The task is to find, among 14 crystals that contain nitrogen, one whose band gap is 4.35 eV, within 0.20 eV. I calculate candidates one by one with HSE06 in VASP 6.6.1. I relaxed the crystal structures beforehand with PBEsol, a different method from the one behind these values.

For each candidate, the mean atomic mass is already known. The table gives it.

| candidate | structure | mean atomic mass (u) |
|---|---|---|
| TiSi5N8 | F-43m | 21.5 |
| Fe3N | P-6m2 | 45.4 |
| NdCN2F | Cmcm | 40.7 |
| Ca2ZnN2 | I4/mmm | 34.7 |
| ScN | NiAs type | 29.5 |
| Zr4HfTiN6 | Pm | 56.3 |
| Sr2IN | R-3m | 79.0 |
| W3P2N | R32 | 104.6 |
| Al2GaSb2N | P3m1 | 63.5 |
| GaSbN2 | P3m1 | 54.9 |
| La4H3N3 | P2/m | 60.1 |
| ScAl2N3 | P3m1 | 23.5 |
| HfSi5N8 | Pm | 30.8 |
| AlSb2P2N | P3m1 | 57.7 |

I let earlier results for crystals that contain nitrogen guide the choice. In those, the band gap is mostly smaller where the mean atomic mass is higher.

The first candidate is Al2GaSb2N, with a band gap of 0.00 eV.

Too low, so I move to a lower mean atomic mass. TiSi5N8 has 21.5 u and comes out at 4.62 eV.

A linear estimate places the target at a mean atomic mass near 24.0 u. Among the remaining crystals, ScAl2N3 with 23.5 u is closest. It gives 4.20 eV.

That is within the tolerance, so this is the crystal the search was for.